# Matching a target band gap within crystals that contain gallium

The question is which of 17 crystals that contain gallium reaches a band gap of 5.25 eV, within 0.10 eV. Each candidate is calculated in turn, with PBEsol in VASP 6.6.1.

For each candidate, earlier calculations provide the volume per atom. These values are listed below.

```
candidate   structure  volume per atom (Å³)
GaAlAs2           R3m                  22.8
Na2GaTlF6       Fm-3m                  17.3
Ga3AlAs4        P-43m                  22.8
GaP         rock salt                  16.5
GaAlN2          P-4m2                  10.9
Al3Ga5N8           Cm                  11.0
Al7GaO12           P1                   8.7
Ga8Sb5P3        I-4m2                  25.2
GaAl3N4         P-43m                  10.7
Ga2SbN           P3m1                  18.5
GaSb        CsCl type                  22.1
Ga2O3            R-3c                   9.7
Ga3InN          Pm-3m                  16.7
GaSb3          I4/mmm                  24.2
GaP              P3m1                  20.1
Ga15InAs16      I-43m                  23.0
Ga3AlN4            P1                  11.1
```

For crystals that contain gallium, earlier results link volume per atom and band gap. A larger volume per atom mostly comes with a smaller band gap. The choice below follows this. The first candidate, Na2GaTlF6, gives 3.39 eV. The last result is too low, so the search moves to a smaller volume per atom. GaAl3N4 (10.7 Å³) gives 3.32 eV. The result of GaAl3N4 contradicts the rule of thumb. It lies further from the target. The volume per atom is not the only factor. The search goes on. A result that low called for a smaller volume per atom. The next candidate, Al7GaO12, with a volume per atom of 8.7 Å³, gave 5.32 eV. This crystal is the one sought. The search ends.